I want to find the strain along [0001] under uniaxial stress at which Si3N4 (P6_3/m) has a band gap of 5.303 eV, within 0.030 eV. For this, I run HSE06 calculations in VASP. The geometries had been relaxed with PBEsol before I ran these calculations. The set of settings I can compute is fixed to -1, 0, +1 and +2 %, and no other setting can be checked.

The first run, at +1 %, gives 5.548 eV. The value is above the target, and one run does not show the direction. A second run at 0 % gives 5.777 eV. From a straight line through the last two results, I expect the target near +2.1 %. At +2 %, the nearest setting I can use, the result is 5.322 eV. This meets the target of 5.303 eV: at +2 %, the value is 5.322 eV. The search took three runs.